Which of 9 crystals of space group P-4m2 that contain nitrogen has a minimum direct gap of 2.91 eV, within 0.10 eV? We calculate the minimum direct gap with r2SCAN in VASP 6.6.1, one candidate at a time. Before these calculations, we relax the crystal structures with PBE.

Below we list the mean atomic mass of the candidates, known beforehand.

| candidate | mean atomic mass (u) |
|---|---|
| KLiZrN2 | 33.1 |
| KLiSnN2 | 38.6 |
| Cu3Ag3N2 | 67.8 |
| YGaN2 | 46.7 |
| AlBN2 | 16.5 |
| KLiHfN2 | 50.5 |
| GaAlN2 | 31.2 |
| ScAlN2 | 25.0 |
| InAlN2 | 42.5 |

The choice follows a trend seen in earlier results for crystals of space group P-4m2 that contain nitrogen. Those with a higher mean atomic mass mostly have a smaller minimum direct gap.

First we calculate YGaN2, which gives a minimum direct gap of 2.06 eV. The value is too low. Next comes GaAlN2, whose mean atomic mass of 31.2 u is lower, and it gives 3.15 eV. A straight line through the last two results puts the target at a mean atomic mass of about 34.6 u. Of the candidates left, KLiZrN2 comes nearest (33.1 u), and it gives 2.82 eV. This crystal meets the requirement, and we end the search.